## Finding the pressure that gives CdSnO2 (P4mm) the wanted volume per atom

At what pressure does the volume per atom of CdSnO2 (P4mm) come to 16.40 Å³ (within 0.04 Å³)? To find out, we ran r2SCAN+D3(BJ) calculations in the unnamed plane-wave code. Only a fixed set of settings is available for runs, namely 0, 0.5, 1 and 2 GPa.

The first run, at 0 GPa, gives 16.65 Å³.

Given that pressure lowers the volume per atom, and with the last value too high, the search moves on to 0.5 GPa. That run gives 16.41 Å³.

That meets the target: at 0.5 GPa we get 16.41 Å³, close enough to 16.40 Å³. It took two runs in total.